This search looks for the biaxial strain in the (001) plane that gives Si2Ge3SnN8 (Imm2) a density of 5.984 g/cm³, allowing 0.010 g/cm³. All runs are done in VASP 6.6.1 with PBEsol. Runs are possible only at the following settings: -2, -1, 0, +1 and +2 %.

Starting point: 0 %, with a result of 6.040 g/cm³. +1 % is chosen next because the value so far is too high and stretching a crystal usually lowers its density. It gives 5.978 g/cm³. This is within the tolerance of the target, and the search stops after two runs.